For NbP (I4_1md), I'm looking for the pressure that gives a minimum optical phonon frequency of 183 cm⁻¹ ± 1 cm⁻¹, using PBEsol in Quantum ESPRESSO. The settings we could run are 0, 2.5, 5 and 7.5 GPa. Nothing in between was computed.

Run 1 at 0 GPa comes out at 180 cm⁻¹.

The value from the first run is too low, and that run used the end setting of the range. So the only settings worth trying are on the opposite side. With 5 GPa the result is 187 cm⁻¹.

A linear estimate gives about 2.1 GPa. The closest available setting is 2.5 GPa, with 183 cm⁻¹.

Good enough. The search ends here, after three runs in total.